**Finding the biaxial strain in the (0001) plane that gives WMoTeS3 (P3m1) a chosen strain normal to the plane**

At which biaxial strain in the (0001) plane does the strain normal to the plane of WMoTeS3 (P3m1) come to 0.466 %, within 0.100 %? The following runs with PBE+D3(BJ) in VASP settle this. The available settings are -3, -1.5, +1.5 and +3 %. Calculations at any other setting cannot be requested.

The search begins with a run at +1.5 %, which gives -0.627 %. The current value is too low. Since a crystal that is stretched in a plane usually gets thinner across it, the next setting has to lie on the side that corrects this, which is -1.5 %. It gives 0.530 %.

With that, the target is reached within the tolerance and the workflow stops. From interpolation between the runs, the setting for exactly 0.466 % is about -1.33 %.